I now ask what pressure brings the minimum direct gap of HfPbSO2 (P4/mmm) to 1.47 eV, allowing a tolerance of 0.01 eV. To find out, I carried out a series of PBE calculations in Quantum ESPRESSO. The available data are limited to the settings 0, 3, 6, 9 and 12 GPa.

The run at 0 GPa, with which I began, gives 1.57 eV.

I began at one end of the range of settings, and the result there was too high. All remaining candidates lie on the opposite side, so the second run uses 6 GPa. It gives 1.47 eV. The result falls within the tolerance, and two runs were enough to reach it.